Tuning the band gap of HfSiO4 (Cmmm) by biaxial strain in the (100) plane

This entry determines, by LDA calculations in ABINIT, the biaxial strain in the (100) plane at which HfSiO4 (Cmmm) attains a band gap of 1.76 eV within 0.01 eV. Before these calculations I relaxed the crystal structures with a different method, PBE. I can only run calculations at the following settings: -2.4, -1.2, 0, +1.2 and +2.4 %.

The first run, at 0 %, gives 1.72 eV.
This lies too low, but from one point I cannot tell which way the setting should move. A second run at -1.2 % gives 1.67 eV.
Drawing a straight line through the two latest results, I expect the target at roughly +1.0 %. The nearest setting I can use is +1.2 %. It gives 1.76 eV.
With this value inside the tolerance, the search is complete after three runs.